Using PBEsol in GPAW, I searched for the share of As replaced by P at which the calculated lattice parameter c of Al2SbAs (R3m) equals 7.1850 Å to within 0.0060 Å. Calculations can be carried out only at the following settings: 0, 33.3, 66.7 and 100 %.

The initial calculation at 100 % resulted in 7.1433 Å.

My first run, at an end of the range of settings, fell short of the target. With every remaining setting on one side of it, I continued with 33.3 % and obtained 7.2205 Å.

A linear estimate from the last two runs places the target near 64 %. I therefore ran at 66.7 %, the closest setting available, and obtained 7.1809 Å.

This lies within the tolerance around the target of 7.1850 Å, so I ended the search after three runs.